Determination of the pressure at which TaVS5 (I4mm) attains a prescribed density of states near the Fermi level

This problem asks for the pressure that brings the density of states near the Fermi level of TaVS5 (I4mm) to 0.495 states/eV per atom, within 0.010 states/eV per atom. Each run is a PBEsol calculation in VASP. Calculations can be carried out only at the following settings: 0, 2, 4 and 8 GPa.

Starting at 0 GPa, the calculation gives 0.574 states/eV per atom.

The first run, at the extreme setting, gave a value that was too high, which leaves only one direction open. The run at 4 GPa comes next and yields 0.521 states/eV per atom.

Since the last step went the right way but fell short, the next run is at 8 GPa. It yields 0.449 states/eV per atom.

Neither 4 GPa nor 8 GPa gives a result within the tolerance, although the target of 0.495 states/eV per atom lies between them and they are neighbours among the available settings. The nearer one is 4 GPa, with 0.521 states/eV per atom. By linear interpolation, the target would be reached at about 5.4 GPa.